Search among 14 crystals that contain zinc for a minimum direct gap of 1.367 eV, within 0.090 eV. Method: PBEsol+D3(BJ) in SIESTA, one candidate per run. Structures: relaxed with PBEsol prior to these calculations.

Known mean atomic mass for all candidates:

| candidate | mean atomic mass (u) |
|---|---|
| ZnCdTe2 (R3m) | 108.25 |
| Zn2Cd2Te2SeS (Amm2) | 90.23 |
| Zn4HgS5 (R3m) | 62.24 |
| ZnSiN2 (R-3m) | 30.37 |
| Cs6ZnSnS6 (Cm) | 83.85 |
| Mg4ZnSnO6 (P2/m) | 31.44 |
| MgZnCd3Te5 (R3m) | 106.49 |
| Zn2GeSnO6 (R3) | 41.81 |
| ZnGa2O4 (spinel) | 38.40 |
| Mg3ZnO4 (C2/m) | 25.29 |
| ZnS (P6_3mc) | 48.72 |
| Zn4SiSnO8 (I-4) | 38.31 |
| ZnCd3Se4 (Cm) | 89.81 |
| K4ZnAs2 (R-3m) | 53.09 |

Guide for the choice: in earlier results on crystals that contain zinc, those with a higher mean atomic mass mostly had a smaller minimum direct gap.

The search begins with ZnCd3Se4, which gives 0.770 eV. That is too low. Next comes a crystal with a lower mean atomic mass: Zn4HgS5, at 62.24 u. It gives 1.050 eV. The last two results, joined by a straight line, place the target near a mean atomic mass of 31.03 u. Mg4ZnSnO6, with 31.44 u, is closest of those left. Result: 1.415 eV. This crystal satisfies the search for 1.367 eV. Total: three runs.